I want to find the biaxial strain in the (110) plane at which the in-plane stress of Be5Pd (F-43m) reaches -1.8 GPa, within 0.4 GPa, using PET-OMat-S calculations in UPET 0.3.1. The settings open to me are -1, -0.5, +0.5 and +1 %, and nothing else.

I started at +0.5 % and got 1.7 GPa. So far the result is too high. I know that more stretching needs more tensile stress, so the next setting to try was -0.5 %. It gave -1.8 GPa. Close enough to -1.8 GPa. Search done.